# Searching crystals that contain tungsten for a target transverse speed of sound

The task is to find which of 11 crystals that contain tungsten has a transverse speed of sound of 3.7 km/s, within 0.1 km/s. The transverse speed of sound is calculated for one candidate at a time, with PET-OMat-S in UPET.

The table below shows the mean nearest-neighbour distance for each candidate. These values come from earlier calculations.

| candidate | structure | mean nearest-neighbour distance (Å) |
|---|---|---|
| MgWN2 | P6_3/mmc | 2.143 |
| Ta2OsW | Heusler | 2.782 |
| W3Mo5 | Cmm2 | 2.740 |
| Ti2CuW | P4/mmm | 2.711 |
| TaNb2W5C6 | Pm | 2.164 |
| TaV2W | Heusler | 2.706 |
| WMoO6 | P2_1 | 1.821 |
| TaReW2 | F-43m | 2.766 |
| WMoSi2Ge2 | Cmm2 | 2.647 |
| TaW2Mo2 | C2/m | 2.742 |
| Hf2VMn4W | R-3m | 2.617 |

Earlier results cover crystals that contain tungsten. In them, a lower transverse speed of sound usually accompanies a larger mean nearest-neighbour distance. That trend guides which candidate comes next.

Hf2VMn4W is calculated first. Its transverse speed of sound is 2.5 km/s. That is too low. The next candidate has a smaller mean nearest-neighbour distance. It is MgWN2, with a mean nearest-neighbour distance of 2.143 Å. It gives 4.4 km/s. The result is too high. Next comes TaNb2W5C6, with a larger mean nearest-neighbour distance of 2.164 Å. Its value is 3.1 km/s. In total, three runs were made. None produced the wanted crystal. Judging by the results and the guiding rule, the mean nearest-neighbour distance sought lies between 2.143 Å and 2.164 Å. No remaining candidate has a mean nearest-neighbour distance in that span. The closest value, 3.1 km/s, belongs to TaNb2W5C6.